The aim is to find the biaxial strain in the (100) plane at which the volume per atom of TlTe (I4/mcm) reaches 34.60 Å³, within 0.07 Å³. Calculations with PBE in VASP are used. Only the settings -2, -1, 0, +1 and +2 % are accessible to the calculations.

The first run, at −1 %, gives 33.90 Å³. Because stretching a crystal usually gives it more volume, a value that is too low points to the next setting, 0 %. It gives 34.22 Å³. A straight line through the two latest results meets the target near +1.2 %, so +1 % is run next. It gives 34.58 Å³. This is within tolerance of the target, 34.60 Å³, and the search ends after three runs.

The runs described above are collected below in the order performed.

```
strain (%)	volume per atom (Å³)
-1	33.90
0	34.22
1	34.58
```